This section searches 12 films with (110) faces for one with a work function of 1.938 eV, to within 0.050 eV. Candidates are calculated one at a time with PBEsol in GPAW.

Earlier calculations provide the mean nearest-neighbour distance of each candidate, and the table below summarises them.

| candidate | crystal structure | film | mean nearest-neighbour distance (Å) |
|---|---|---|---|
| TiMoSi2(110) | P2_1/m | 9.2 Å | 2.452 |
| Al2GaPt3(110) | – | 13 Å, Ga at the surface | 2.593 |
| Cs(110) | fcc | 10.7 Å | 5.277 |
| FeCoPd(110) | I4mm | 9.7 Å | 2.410 |
| SrGa2CdPd(110) | P4/nmm | 6.6 Å | 2.689 |
| LiGaAg2(110) | Heusler | 4.4 Å | 2.695 |
| GaFe3(110) | Fm-3m | 8.0 Å | 2.430 |
| Li2AlAg(110) | F-43m | 11.0 Å | 2.630 |
| ScNbGa2(110) | P4/mmm | 8.2 Å | 2.807 |
| Ta2Mo(110) | – | 14 Å, Mo at the surface | 2.695 |
| AlRu(110) | CsCl type | 4.2 Å | 2.566 |
| ZrTiSi4(110) | F222 | 8.5 Å | 2.539 |

For films with (110) faces, it is known from earlier results that the mean nearest-neighbour distance and the work function mostly move in opposite directions: those with a larger mean nearest-neighbour distance tend to have a smaller work function. This served as a guide in choosing.

For LiGaAg2(110), the first candidate, the work function is 3.781 eV.

Since the result lies above the target, the next candidate should have a larger mean nearest-neighbour distance. This is Cs(110), with 5.277 Å, and its calculation gives 1.961 eV.

The result agrees with the target of 1.938 eV within the tolerance, and the search among the crystals ends here.